### Determination of the strain along [1-100] under uniaxial stress that gives HfVCN (R3m) a specified density

To establish the strain along [1-100] under uniaxial stress that gives HfVCN (R3m) a density of 10.28 g/cm³, within 0.01 g/cm³, a series of PBEsol calculations is run in VASP. Calculations are available only at -1, 0, +1 and +2 %.

The first run, at +1 %, gives 10.34 g/cm³.

Stretching a crystal usually lowers its density, as is known. As the value so far is too high, the search continues with +2 %, which produces 10.29 g/cm³. With this result inside the tolerance, the search is complete after two runs.